Here is how I searched 14 point defects in crystals that contain phosphorus for a change in volume per atom of 1.119 %, within 0.090 %. The runs used PBEsol in VASP, one candidate at a time. These are the distances to the site's neighbours from earlier calculations, one per candidate.

| candidate | crystal structure | defect | mean distance to neighbours (Å) |
|---|---|---|---|
| CdGeAsP | R3m | Si-doped, cell of 28 atoms | 2.4743 |
| InP | zinc blende | Sn-doped, cell of 32 atoms | 2.5871 |
| ZrZn4As2P2 | P4/mmm | 25% Te | 2.8128 |
| ZnSnP2 | I-42d | Pb-doped, cell of 40 atoms | 2.5969 |
| KSrNbPO6 | F-43m | Sc-doped, cell of 40 atoms | 2.1014 |
| Ga5InSb5P | Pmm2 | 10% Si | 2.4716 |
| AlIn5As4P2 | Pmm2 | Si-doped, cell of 24 atoms | 2.3889 |
| Nb2AsP | Pc | Hf-doped, cell of 32 atoms | 2.6074 |
| Ga2In2AsP3 | Pmm2 | 8.33% Ge | 2.4976 |
| Ga4SbAs2P | I-4 | Sn-doped, cell of 32 atoms | 2.5927 |
| Nb2PN | P6_3/mmc | 12.5% Se | 2.6713 |
| In2AsP | R3m | Sn-doped, cell of 28 atoms | 2.6061 |
| Al2Ga4As3P3 | P3m1 | Si-doped, cell of 36 atoms | 2.4021 |
| Mn2P | P-62m | S-doped, cell of 27 atoms | 2.2538 |

The choice follows a trend seen for point defects in crystals that contain phosphorus: where the distance to the site's neighbours is larger, the change in volume per atom is mostly larger too.

I started with Si-doped Al2Ga4As3P3, which gave 0.423 %.

The value was too low, so the next candidate needed a larger distance to the site's neighbours. Si-doped CdGeAsP has 2.4743 Å. Its result was -1.042 %.

The result for Si-doped CdGeAsP moved away from the target, against the rule of thumb. So distance to the site's neighbours isn't all that counts. I carried on with the search. Since the result is too low, the next candidate has a larger distance to the site's neighbours. I chose ZrZn4As2P2 with 25% Te (2.8128 Å), which gives 2.714 %.

A straight line through the last two results puts the target at a distance to the site's neighbours of about 2.6691 Å. Of those left, Nb2PN with 12.5% Se comes nearest, at 2.6713 Å. It gave 1.126 %.

This one fits, so I stopped here.